Calculations with PBEsol in FLEUR are used to determine the strain along the line at right angles to a shortest lattice vector under uniaxial stress at which the band gap of ZrHfO4 (single layer) comes to 4.359 eV, within a tolerance of 0.007 eV. For this question we are restricted to runs at -1, 0, +1 and +2 %.

The first run, at -1 %, gives 4.504 eV. The first run already used a setting at one end of the available range, and its value came out too high. Only settings on one side of it are therefore left to try, so the search moves on to +1 %, which gives 4.417 eV.

If the last two results are joined by a straight line, the target falls at about +2.3 %. The closest setting on offer is +2 %, which gives 4.356 eV. With this result inside the tolerance, the search stops, having taken three runs in total.